For LaClO (P4/nmm), the biaxial strain in the (001) plane was sought at which the in-plane stress equals 3.1 GPa to within 0.3 GPa, using VASP with PBE. Runs can be carried out at -3, -1.5, +1.5 and +3 % and at no other settings.

Starting at +1.5 % gave 1.6 GPa.

It is known that more stretching needs more tensile stress. Because the current value is too low, +3 % was chosen next, and it yielded 3.0 GPa.

This lies within the tolerance, and the search was completed.